Matching a wanted maximum zone-centre phonon frequency without LO shift among crystals of two elements

This report tracks a search among 16 crystals of two elements for a maximum zone-centre phonon frequency without LO shift of 133.6 cm⁻¹ within 30.0 cm⁻¹, using r2SCAN+D4 in the unnamed plane-wave code, one candidate per run.

The mean nearest-neighbour distance of each candidate is known from earlier calculations:

```
candidate	structure	mean nearest-neighbour distance (Å)
GaTe	P6_3/mmc	2.55
Sb2Te3	R-3m	3.03
Sb2O3	P-3m1	2.23
BN	wurtzite	1.56
ZnS	P6_3mc	2.32
Sb2Se3	R-3m	2.83
AcI3	P6_3/m	3.42
Si3N4	P31c	1.72
SrO	rock salt	2.57
CdS	zinc blende	2.54
AlN	P6_3/mmc	1.90
BiO2	C2/c	2.10
In2Te5	I4/m	2.86
Li2O	antifluorite	1.97
ZnS	zinc blende	2.33
Li3N	P6/mmm	2.00
```

Earlier results show that for crystals of two elements the mean nearest-neighbour distance and the maximum zone-centre phonon frequency without LO shift mostly move in opposite directions: a larger mean nearest-neighbour distance, a lower maximum zone-centre phonon frequency without LO shift. The choice follows this rule.

Run 1, Si3N4: 1044.2 cm⁻¹.

Since the value is too high, we pick Sb2Te3, whose mean nearest-neighbour distance is larger at 3.03 Å. The result is 173.0 cm⁻¹.

Too high. We move to a larger mean nearest-neighbour distance and take AcI3 (3.42 Å), which gives 114.0 cm⁻¹.

With the target, 133.6 cm⁻¹, met, this is the crystal sought. The search ends after three runs.